The maximum zone-centre phonon frequency without LO shift of 9 crystals of space group R-3m is calculated one candidate after another with PBE in VASP, until one is within 10 cm⁻¹ of 168 cm⁻¹.

For each candidate, the volume per atom is already known from earlier calculations and is shown in the table.

```
candidate,volume per atom (Å³)
NaLiCl2,20.0
Cs2ClF,35.7
Hf3PtS8,22.3
ZrCdN2,13.1
Al3Co,14.4
BaSrO2,19.8
NaYbS2,22.1
LaCuO2,18.4
AlCu,13.8
```

For crystals of space group R-3m, earlier results indicate that the maximum zone-centre phonon frequency without LO shift is mostly lower when the volume per atom is larger. This rule guided the next choice. The search begins with BaSrO2, which gives 389 cm⁻¹. The result is too high, so a crystal with a larger volume per atom is chosen next: Cs2ClF, with 35.7 Å³. It gives 163 cm⁻¹. The search ends here, as this crystal fits the target. In total, two runs were made.